# Tuning the volume per atom of Al2GaN3 (I4/mmm) by strain along [100] under uniaxial stress

The question is at which strain along [100] under uniaxial stress the volume per atom of Al2GaN3 (I4/mmm) reaches 8.81 Å³, within 0.01 Å³. We answer it with revTPSS calculations in VASP. For this question, only the settings 0, +1, +2 and +3 % are open to us in the runs.

We start at 0 % and obtain 8.75 Å³.

Known from physics: stretching a crystal usually gives it more volume. With the current value too low, the search moves to +2 % and obtains 8.86 Å³.

A straight line through the two latest points gives about +1.1 %. We run the nearest available setting, +1 %, and get 8.80 Å³.

With this, the target of 8.81 Å³ is met within the tolerance, and the search stops.